A crystal with a surface energy of 2.81 J/m², to within 0.10 J/m², is to be found among 14 films with (10-10) faces. Each candidate is calculated in turn with PBEsol in GPAW.

Earlier calculations provide the mean nearest-neighbour distance of every candidate. The values are shown below.

| candidate | crystal structure | film | mean nearest-neighbour distance (Å) |
|---|---|---|---|
| NbW2(10-10) | CdI2 type | 15.6 Å | 2.668 |
| CdS(10-10) | NiAs type | 13.2 Å | 2.672 |
| ScTe(10-10) | NiAs type | 14.0 Å | 2.863 |
| VAlC2(10-10) | P6_3mc | 14.3 Å | 1.920 |
| ScAuGe(10-10) | P6_3mc | 11.2 Å | 2.657 |
| LiTlGe(10-10) | P6_3mc | 15.6 Å | 2.742 |
| ZrNbC2(10-10) | R-3m | 5.6 Å | 2.067 |
| FePd(10-10) | NiAs type | 4.6 Å | 2.511 |
| Ta2GaC(10-10) | P6_3/mmc | 5.4 Å | 2.268 |
| MoC(10-10) | NiAs type | 10.0 Å | 2.133 |
| Ga6SbAs5(10-10) | P31m | 12.1 Å | 2.459 |
| Mg2ZnO3(10-10) | P-3m1 | 10.4 Å | 1.991 |
| LiGaS2(10-10) | P-3m1 | 12.2 Å | 2.453 |
| MgTe(10-10) | wurtzite | 11.9 Å | 2.738 |

Among films with (10-10) faces, a larger mean nearest-neighbour distance has mostly been found together with a lower surface energy in earlier results, and the selection was guided accordingly.

The search begins with CdS(10-10), which gives 0.56 J/m².

The last value lies below the target. Moving to a smaller mean nearest-neighbour distance, ZrNbC2(10-10) (2.067 Å) is calculated, and 3.73 J/m² is obtained.

The straight line through the two latest results indicates a mean nearest-neighbour distance of about 2.243 Å. Among those left, Ta2GaC(10-10), at 2.268 Å, is nearest. It yields 2.82 J/m².

The target 2.81 J/m² is thereby met, so this crystal was taken as the one looked for.